This entry records the search for the pressure at which the lattice parameter a of NiCuTeSe (R3m) reaches 3.56 Å, within 0.01 Å. Each run is a PET-MAD-S 1.6 calculation performed in UPET 0.3.1. Calculations are available only at the following settings: 0, 4, 8 and 12 GPa.

Starting at 0 GPa, the value obtained is 3.68 Å. So far the result is too high. It is known that pressure usually shortens the lattice parameters. The search therefore moves to 8 GPa, which yields 3.59 Å. From the last two runs, a linear estimate puts the target at about 10.7 GPa. Of the settings available, 12 GPa lies closest, and there the result is 3.56 Å. With this result inside the tolerance, the search is complete after three runs.